**Finding the thickness of a film with (100) faces that gives TiCdCu2S4 (I-42m) a target electron affinity**

The question is at which thickness of a film with (100) faces the electron affinity of TiCdCu2S4 (I-42m) reaches 4.68 eV, within 0.05 eV. I answered it with PBEsol calculations in the unnamed code. Keep in mind that I can only compute at 5.4, 8.2, 10.9 and 13.6 Å.

My first run was at 10.9 Å, which gives 5.55 eV.

That is too high, and one run doesn't tell me which way to go, so I made a second run at 5.4 Å. It gives 4.69 eV. That falls inside the tolerance, and the search took two runs in total.